A density of 3.6 g/cm³, within 0.1 g/cm³, is sought among 10 crystals that contain potassium. For this purpose, the candidates are calculated individually with SevenNet 0.13.0 at the SevenNet-0 level. The following table gives the known mean atomic mass of each candidate.

<table>
<tr><th>candidate</th><th>mean atomic mass (u)</th></tr>
<tr><td>K2ReI6 (Fm-3m)</td><td>113.98</td></tr>
<tr><td>K2ZrZnO4 (F-43m)</td><td>37.35</td></tr>
<tr><td>KMgZn3AsO3 (Amm2)</td><td>42.50</td></tr>
<tr><td>KNaAg2Se2 (Cm)</td><td>72.63</td></tr>
<tr><td>K2NaCoF6 (F-43m)</td><td>27.41</td></tr>
<tr><td>K4AgAuBiSb (Cm)</td><td>99.00</td></tr>
<tr><td>KLiBi2O6 (R3m)</td><td>56.00</td></tr>
<tr><td>K2Na3CuSb2 (R3m)</td><td>56.78</td></tr>
<tr><td>KLaZr2O6 (Pmm2)</td><td>45.64</td></tr>
<tr><td>K2FeAgF6 (Fm-3m)</td><td>35.59</td></tr>
</table>

Earlier results for crystals that contain potassium show that those with a higher mean atomic mass mostly have a higher density. This was used to guide the choice of candidates.

1. The search is started with K2NaCoF6, which gives 2.8 g/cm³.
2. As the value falls short of the target, a candidate with a higher mean atomic mass is chosen, namely KLaZr2O6 (45.64 u), which yields 5.1 g/cm³.
3. A linear estimate from the two most recent results points to a mean atomic mass of about 33.75 u. The nearest remaining candidate is K2FeAgF6, with 35.59 u, for which 3.6 g/cm³ is obtained.

A value of 3.6 g/cm³ is obtained for K2FeAgF6, which meets the target after three runs.